## Searching crystals that contain sulfur for a target mean nearest-neighbour distance

Among 10 crystals that contain sulfur, one with a mean nearest-neighbour distance of 2.38 Å (tolerance 0.03 Å) is sought. Each candidate is calculated in turn with r2SCAN in VASP.

Each candidate's mean atomic mass is known beforehand and given below.

```
candidate	structure	mean atomic mass (u)
FeCu3Se2S2	Cmm2	58.6
Al4Cd2S7O	R3m	40.9
Sc4S3O3	P2/m	32.4
Ge2SnS4O2	P1	47.1
MgZn2Hg2S5	Imm2	71.7
Ge5Te2S3	I4/mmm	71.5
BaPbSO6	F-43m	52.5
ZrTi2SnS8	C2/m	46.8
ScPS4	I-4	34.0
Pb2SeS	Pmn2_1	131.4
```

In earlier results for crystals that contain sulfur, mean atomic masses and mean nearest-neighbour distances mostly rise together, a higher mean atomic mass going with a larger mean nearest-neighbour distance. This guides the choice. The first candidate is Pb2SeS, with a mean nearest-neighbour distance of 2.97 Å. Too high. Next is MgZn2Hg2S5, whose mean atomic mass is lower (71.7 u). Result: 2.39 Å. The result meets 2.38 Å within the tolerance, and this crystal is the one looked for.